**Selecting from crystals of two elements by mean nearest-neighbour distance**

We search 14 crystals of two elements for a mean nearest-neighbour distance of 1.7303 Å, within 0.0500 Å, calculating one candidate at a time with revPBE+D3(BJ) in VASP.

The table below gives the mean atomic mass of each candidate, which is already known.

| candidate | mean atomic mass (u) |
|---|---|
| SiC (Pnnm) | 20.0 |
| SiO2 (P6_3/mmc) | 20.0 |
| SnSe2 (CdI2 type) | 92.2 |
| NaF (rock salt) | 21.0 |
| PbI2 (R-3m) | 153.7 |
| HgO (P3_121) | 108.3 |
| NaAg2 (cubic Laves) | 79.6 |
| SnC (Pnnm) | 65.4 |
| GeO2 (P6_3/mmc) | 34.9 |
| CaS (rock salt) | 36.1 |
| HgO (Pnma) | 108.3 |
| BAs (wurtzite) | 42.9 |
| CaS (P6_3/mmc) | 36.1 |
| CdSe (rock salt) | 95.7 |

For crystals of two elements, earlier results indicate that the mean atomic mass and the mean nearest-neighbour distance mostly rise together, with a higher mean atomic mass going with a larger mean nearest-neighbour distance. We let this guide the search.

Beginning with CaS (rock salt), we find a mean nearest-neighbour distance of 2.8071 Å.

The value is too high. A lower mean atomic mass should help, so we take SiC, whose mean atomic mass is 20.0 u, and obtain 1.7386 Å.

This is the crystal we were looking for, so the search ends here after two runs.